We seek the biaxial strain in the (0001) plane at which YCo5 (P6/mmm) has a density of 7.88 g/cm³, to within 0.01 g/cm³, and we use PBEsol in Quantum ESPRESSO to find it. We can run the calculation only at 0, +0.75, +1.5 and +2.25 %.

We start the search at 0 %, which gives 8.06 g/cm³. So far the value is too high. Given that stretching a crystal usually lowers its density, the search turns to +1.5 %, where the calculation yields 7.92 g/cm³. A linear estimate from the last two runs places the target near +1.93 %. We run at +2.25 %, the closest available setting, and obtain 7.86 g/cm³. Between the neighbouring settings +1.5 % and +2.25 % the result passes the target of 7.88 g/cm³, but neither of them lands within the tolerance. The nearest result belongs to +2.25 % and equals 7.86 g/cm³. A straight line through both results meets the target at roughly +2.00 %.